I want to find the biaxial strain in the (11-20) plane at which the volume per atom of K2TaNbO6 (R3m) reaches 11.700 Å³, within 0.030 Å³, using LDA calculations in SIESTA. My runs have to be done at one of -4.5, -3, -1.5 and 0 %.

The first run, at 0 %, gives 12.360 Å³.

So far the result is too high. I know that stretching a crystal usually gives it more volume, so the next setting to try was −3 %. It gave 11.898 Å³.

A straight line through the last two runs reaches the target at about −4.3 %. The nearest setting available is −4.5 %, which gives 11.687 Å³.

That matches 11.700 Å³ within tolerance. Done.